## Finding the pressure that gives SiGeO4 (P-3m1) the volume per atom we want

For SiGeO4 (P-3m1), we look for the pressure that brings the volume per atom to 18.60 Å³, within 0.04 Å³. Each run uses PBE in VASP 6.6.1. The settings we can actually compute are 0, 2, 4 and 6 GPa, and that is the full list.

Our first try is at 0 GPa, and it comes out at 19.19 Å³.

Right now we are too high. Here the physics helps: pressure lowers the volume per atom. That points us to 2 GPa, which gives 18.89 Å³.

We take a linear estimate through the last two runs: about 3.9 GPa. The nearest available setting, 4 GPa, gives 18.62 Å³.

We now hit 18.60 Å³ within the tolerance, which finishes the search after three runs.